We screen 14 crystals that contain strontium for a band gap of 1.378 eV, with a tolerance of 0.100 eV. Each calculation uses revTPSS in VASP and treats a single candidate.

For each candidate, the formation energy is known from previous calculations. These values are shown below.

| candidate | structure | formation energy (eV/atom) |
|---|---|---|
| Sr3PbO | Pm-3m | -1.50 |
| Sr2ZrTiO6 | P4/mmm | -3.23 |
| Sr2NbBiO6 | I4/m | -2.41 |
| SrCuPdGe2 | I-4m2 | -0.55 |
| Sr2PbO4 | I4/mmm | -2.04 |
| Sr2NbSbO6 | I4/m | -2.40 |
| Sr2SiO4 | I4/mmm | -2.91 |
| Sr2Bi | I4/mmm | -0.81 |
| BaSrBrN | R3m | -1.33 |
| SrCaO2 | P4/mmm | -2.84 |
| SrZnCuGe2 | I-4m2 | -0.41 |
| SrO | rock salt | -2.77 |
| SrCaTeS | R3m | -1.99 |
| Sr2SnO4 | I4/mmm | -2.50 |

In earlier results for crystals that contain strontium, a higher formation energy usually accompanies a smaller band gap. Candidates are chosen with this in mind.

The search begins with Sr2ZrTiO6. Its band gap is 1.902 eV. The value lies above the target, so we move to a higher formation energy. Sr2SiO4 has -2.91 eV/atom and gives 4.221 eV. Sr2SiO4 departs from the expected trend. Its result lies further from the target. Other factors besides the formation energy must matter. Since the value is above the target, we try Sr2Bi, with a higher formation energy of -0.81 eV/atom. This gives 0.000 eV. A straight line through the last two results puts the target at a formation energy of about -1.50 eV/atom. Among the remaining candidates, Sr3PbO comes nearest, at -1.50 eV/atom. It gives 0.000 eV. This falls short of the target. The next candidate has a lower formation energy. We choose Sr2NbBiO6, with -2.41 eV/atom, which yields 1.973 eV. By a linear estimate, the target corresponds to a formation energy of about -2.14 eV/atom. Sr2PbO4, at -2.04 eV/atom, is the nearest remaining choice. It yields 1.409 eV. This crystal is therefore the one sought, and the search ends.